### Finding the share of In replaced by Al that gives In4AsP3 (I2_12_12_1) a target lattice parameter b

We look for the share of In replaced by Al at which In4AsP3 (I2_12_12_1) has a lattice parameter b of 5.6229 Å, within 0.0200 Å, using PBE calculations in the unnamed code. Calculations are available only at the following settings: 0, 12.5, 62.5, 87.5 and 100 %.

A first calculation at 0 % yields 6.0171 Å.

Starting at an extreme setting gave a value above the target. The remaining candidates therefore all lie on one side, and 62.5 % is tried next. The result is 5.7217 Å.

The linear estimate from the last two runs is about 83 %. We take 87.5 %, the nearest setting available, and obtain 5.6159 Å.

Here the result meets the tolerance, and the search ends.